We search 10 crystals that contain indium for a formation energy of -0.257 eV/atom. The tolerance is 0.050 eV/atom. Candidates are calculated one at a time with MACE-MPA-0 in MACE 0.3.16.

Previous calculations already give one property for each candidate. That property is the volume per atom. The table shows it.

\begin{tabular}{lr}
\hline
candidate & volume per atom (Å³) \\
\hline
Y3InO6 (R3) & 14.557 \\
InB5Sb4As2 (P3m1) & 19.366 \\
GaIn2As3 (I-4m2) & 27.764 \\
GaIn5As5P (P3m1) & 28.311 \\
ScInPdPt (F-43m) & 17.916 \\
InHgO2 (P6\_3/mmc) & 16.563 \\
Y3InN4 (R-3m) & 14.386 \\
Y3InN (Pm-3m) & 22.631 \\
In3ClO4 (P4/mmm) & 15.466 \\
AlGaInP3 (Imm2) & 22.654 \\
\hline
\end{tabular}

The trend holds within crystals that contain indium. Earlier results link a larger volume per atom to a higher formation energy in most cases. So the volume per atom guides the choice. First candidate: AlGaInP3, with a formation energy of -0.416 eV/atom. The last result is too low. So the next candidate has a larger volume per atom: GaIn2As3, at 27.764 Å³. It gives -0.264 eV/atom. This is the crystal we were looking for. Its result matches the target, -0.257 eV/atom.